Which of the crystals of space group Imm2 reaches the wanted formation energy

The search covers 13 crystals of space group Imm2 and looks for a formation energy of -1.6168 eV/atom, allowing 0.1000 eV/atom. Candidates are calculated singly with MACE-MPA-0, using MACE. For each candidate, the mean nearest-neighbour distance is known from previous calculations. The values are as follows.

```
candidate,mean nearest-neighbour distance (Å)
Hf2Ti2AlN5,2.13
Al4GaAs5,2.48
ScTaPb2O6,2.08
MgZn6CdO8,1.99
ZrSi4Ge4C,2.28
GaIn2Sb2As,2.71
Na2LiN3O6,1.56
TiV2W3N6,2.12
HfTi3Si8,2.51
MnFeCo2,2.45
SrTi2PbO6,2.02
TaNbCS,2.32
In4BAsP4,2.46
```

The choice is guided by earlier results for crystals of space group Imm2, where the formation energy is mostly higher when the mean nearest-neighbour distance is larger. The first calculation, for HfTi3Si8, yields -0.5659 eV/atom. Since the result lies above the target, a crystal with a smaller mean nearest-neighbour distance is taken next: Hf2Ti2AlN5, at 2.13 Å, which gives -1.5969 eV/atom. The result matches the target of -1.6168 eV/atom within the tolerance, so the search stops with this crystal.